## Which biaxial strain in the (0001) plane gives TiFe2BiO6 (R3) the volume per atom we want

We want the biaxial strain in the (0001) plane at which TiFe2BiO6 (R3) has a volume per atom of 11.391 Å³, give or take 0.020 Å³. I used PBEsol in VASP to find it. The runs are limited to 0, +1.5, +3 and +4.5 %.

The first run, at +3 %, gives 11.506 Å³.

Right now the value is too high. Since stretching a crystal usually gives it more volume, I moved to +1.5 %. The value there is 11.393 Å³.

This one is within the tolerance. The search is finished.